We want a crystal with a band gap of 3.142 eV, give or take 0.200 eV, from a set of 10 crystals that contain scandium. Each candidate gets its own PBEsol+U calculation in the unnamed code.

We have the mean nearest-neighbour distance for all candidates from earlier calculations. They are listed here.

```
candidate,structure,mean nearest-neighbour distance (Å)
CuScO2,R-3m,1.9059
ScFeBi2O6,P4/mmm,2.0682
RbScO2,P6_3/mmc,2.2336
ScAgO2,R-3m,2.0646
LiScO2,P6_3/mmc,1.8513
ScAuO2,R-3m,2.0480
CuScO2,P6_3/mmc,1.9058
ScAuO2,P6_3/mmc,2.0476
LiScO2,R-3m,1.8512
La2ScFeO6,P4/mmm,2.0765
```

For crystals that contain scandium, the mean nearest-neighbour distance and the band gap have mostly moved in opposite directions in earlier results. So we pick candidates with that in mind. The search opens with LiScO2 (R-3m), whose band gap is 3.777 eV. The result is too high. We move to CuScO2 (R-3m), whose mean nearest-neighbour distance is larger at 1.9059 Å, and get 3.062 eV. This is the one. No further candidates are needed.